Among 10 crystals of space group Pm, one with a band gap within 0.100 eV of 1.311 eV is sought. Calculations are performed with r2SCAN in the unnamed plane-wave code for a single candidate at a time.

Known values of the mean atomic mass are listed for each candidate in the table below.

| candidate | mean atomic mass (u) |
|---|---|
| Ga7BP8 | 46.7 |
| Pd3PtSi4 | 78.3 |
| Si2Ge4SnPb | 84.1 |
| Al2In2BiAs3 | 89.7 |
| Cr2Pd3Pt5 | 139.9 |
| Ga7BAs8 | 68.6 |
| Ca4Cl5F3 | 32.9 |
| Sc4AlInN6 | 33.8 |
| Zr3TiPt4Si4 | 101.2 |
| Ga7BN8 | 38.2 |

Since earlier results for crystals of space group Pm show a smaller band gap mostly where the mean atomic mass is higher, the candidates are chosen with this in view. The first candidate is Si2Ge4SnPb, with a calculated band gap of 0.000 eV. As the result falls short of the target, the next candidate should have a lower mean atomic mass. Ga7BAs8, at 68.6 u, is chosen and yields 0.786 eV. A linear estimate from the two latest results gives a mean atomic mass of approximately 58.2 u. Of the candidates not yet calculated, Ga7BP8 lies nearest at 46.7 u, and it yields 1.314 eV. This result matches the target within the tolerance, so the crystal is the one being looked for. The search required three runs.